Question: which of 10 crystals of space group R3m that contain sulfur has a density of 5.145 g/cm³, within 0.070 g/cm³? The density is calculated with WC in SIESTA, one candidate at a time.

The table gives the known mean atomic mass for every candidate.

```
candidate   mean atomic mass (u)
MnCd4S5                       66
CuInS2                        61
Zn2TeS                        73
MgCdS2                        50
ZnPbSeS                       96
Zn3Cd2S5                      58
Cd2Hg5S7                     104
Zn3Cd2SeS4                    63
ZnGaPS                        50
Be3Hg2SeS4                    64
```

For crystals of space group R3m that contain sulfur, earlier results suggest that the density is mostly higher where the mean atomic mass is higher, so the choice follows the mean atomic mass.

The first candidate, Zn3Cd2SeS4, gives 4.773 g/cm³. To go up, the next choice is Zn2TeS, whose mean atomic mass of 73 u is higher. It gives 4.995 g/cm³. The result is too low. Next comes ZnPbSeS, whose mean atomic mass is higher (96 u). It gives 5.939 g/cm³. Search closed without a match. The results so far and the search rule place the wanted crystal at a mean atomic mass between 73 u and 96 u, but none of the untried candidates falls in that range. The closest result was that of Zn2TeS, at 4.995 g/cm³.